The task is to find the biaxial strain in the (10-10) plane at which Al2GaSb3 (P3m1) has a maximum zone-centre phonon frequency without LO shift of 334.7 cm⁻¹, to within 0.8 cm⁻¹. The calculations use PET-OMAD-S+D3(BJ) in UPET 0.3.1. The available settings are 0, +0.8, +1.6 and +2.4 %, and no others can be used for a run.

We begin with +0.8 %, which gives 329.2 cm⁻¹. The result falls short of the target. To see which way to go, we make a second run at +2.4 %, giving 318.6 cm⁻¹. A linear estimate from the last two runs puts the target near -0.03 %. We run at 0 %, the closest available setting, and get 335.2 cm⁻¹. With this, we are within the tolerance of the target, and no further runs are needed.